At which strain along [111] under uniaxial stress does the density of BN (zinc blende) come to 3.44 g/cm³, within 0.01 g/cm³? The question was answered with CHGNet 0.3.0 calculations carried out in the chgnet package. Runs are available at -3, -1.5, 0, +1.5 and +3 % and at no other settings, which means the setting in question can only be one of these.

At −1.5 %, the first value obtained is 3.50 g/cm³. It is known that stretching a crystal usually lowers its density. With the current value too high, this pointed the search toward +1.5 %, and the run there gave 3.44 g/cm³. That is close enough to 3.44 g/cm³ to fall within the tolerance, and no further runs were needed.